Finding the pressure that gives Ti2AlC (P6_3/mmc) a target lattice parameter c

This search looks for the pressure that brings the lattice parameter c of Ti2AlC (P6_3/mmc) to 13.48 Å within 0.02 Å, using the unnamed code with PBEsol. The set of settings that can be run is fixed to 0, 5, 10 and 15 GPa.

At 0 GPa, the first calculation comes out at 13.63 Å.

Running 10 GPa next gives 13.34 Å. This setting was chosen because the value was too high and pressure usually shortens the lattice parameters.

The last two results, joined by a straight line, point to about 5.2 GPa. Running at the nearest available setting, 5 GPa, gives 13.47 Å.

This meets the target within the tolerance. The search took three runs in total.

Here is the full list of runs described above, from first to last.

```
pressure (GPa)  c (Å)
0               13.63
10              13.34
5               13.47
```